For BeIBr (Ima2), the biaxial strain in the (001) plane is varied until the minimum direct gap equals 4.86 eV within 0.01 eV. Each run is an r2SCAN+D3(BJ) calculation in the unnamed plane-wave code. Runs are available only at the following settings: -3.6, -2.4, -1.2 and 0 %.

Starting at -2.4 %, the calculation gives 4.93 eV.

With the value too high and no direction yet known, the next setting is -3.6 %. Result: 4.86 eV.

This is within tolerance of the target, and the search ends.